# Tuning the minimum direct gap of TaSbP4O10 (Pc) through the biaxial strain in the (010) plane

Our question concerns TaSbP4O10 (Pc): what biaxial strain in the (010) plane brings its minimum direct gap to 1.581 eV, give or take 0.006 eV? To find out, we run PBE calculations in the unnamed code. Only -1.5, -1, -0.5 and 0 % are available as settings for the runs, and any answer must be chosen from among them.

At −0.5 %, where we start, the calculation gives 1.627 eV. The value lies above the target. Since one run does not show the direction, we try −1 % next, which gives 1.580 eV.

That is close enough to the target of 1.581 eV, and the search stops after two runs. For an exact value of 1.581 eV, interpolation between the runs gives a setting of about −0.989 %.